Among 8 crystals of space group R-3m that contain antimony, we look for an elastic constant C44 of 134 GPa within 1 GPa, running PBEsol calculations in Quantum ESPRESSO for one candidate at a time. The candidates and their formation energies, known from earlier calculations, appear in the table.

<table>
<tr><th>candidate</th><th>formation energy (eV/atom)</th></tr>
<tr><td>LiSbTe2</td><td>-0.4391</td></tr>
<tr><td>K4CdSb2</td><td>-0.4017</td></tr>
<tr><td>LiSbS2</td><td>-0.7047</td></tr>
<tr><td>Ba2SbCl</td><td>-1.6332</td></tr>
<tr><td>Al2SbP</td><td>-0.1665</td></tr>
<tr><td>LiSbSe2</td><td>-0.6400</td></tr>
<tr><td>B6Sb</td><td>0.0250</td></tr>
<tr><td>Ca2SbI</td><td>-1.3534</td></tr>
</table>

For crystals of space group R-3m that contain antimony, earlier results show that the elastic constant C44 mostly rises with the formation energy, with a higher formation energy giving a higher elastic constant C44. This steers the search. First we calculate Al2SbP and obtain 40 GPa. To bring the value up, we take B6Sb, a crystal with a higher formation energy of 0.0250 eV/atom. The result is 134 GPa. The result identifies this crystal as the one sought, which completes the search.